At which biaxial strain in the (0001) plane does the minimum direct gap of Si3Ge3N8 (R3) reach 3.68 eV, within 0.03 eV? Calculations with LAK in VASP answer this. All calculations use structures relaxed earlier with PBEsol. The accessible settings are limited to -1.5, -0.75, 0, +0.75 and +1.5 %.

Starting at 0 % gives 4.08 eV. Too high, with no direction known from one run. A second run at -0.75 % gives 4.20 eV.

The change went the wrong way. At +0.75 %, on the other side, the result is 3.89 eV. The last two runs, joined by a straight line, reach the target at about +1.77 %. The run at +1.5 %, the nearest setting, yields 3.68 eV. The target 3.68 eV is met within the tolerance, which ends the search after four runs.